The pressure is varied until the volume per atom of Ge3Te2Se (C2/m) lies within 0.1 Å³ of 22.8 Å³. The volume per atom is obtained with PBEsol in GPAW 26.7.0. Only the settings 0, 1, 2, 3 and 4 GPa are available for calculation.

Run 1 is at 0 GPa and gives 24.2 Å³.
The last result was too high. The relevant physical fact is that pressure lowers the volume per atom. Accordingly, 1 GPa was chosen next. This run gave 23.8 Å³.
A larger step in the same direction is needed. The run at 3 GPa gives 23.1 Å³.
A straight line through the last two runs reaches the target at about 3.9 GPa. The nearest available setting is 4 GPa, which gives 22.8 Å³.
The target is met within the tolerance. The search ends with this run.

The table below summarizes the runs described above in their original sequence.

```
pressure (GPa)  volume per atom (Å³)
0                               24.2
1                               23.8
3                               23.1
4                               22.8
```